At which share of Mn replaced by Fe does the formation energy of MnCoP (Pnma) reach -0.5898 eV/atom, to within 0.0030 eV/atom? Calculations with SevenNet-l3i5 in SevenNet 0.13.0 are used to find out. A run may be requested at 0, 25, 50, 75 and 100 %, but not at any other setting.

The search starts at 50 %. The result there is -0.6070 eV/atom. That is too low, and one run does not show which way to go, so a second run is made at 0 %. It gives -0.6666 eV/atom.

From the last two runs, a linear estimate places the target near 64 %. The run at 75 %, the nearest available, yields -0.5892 eV/atom. That is close enough to the target to count, and the search ends here.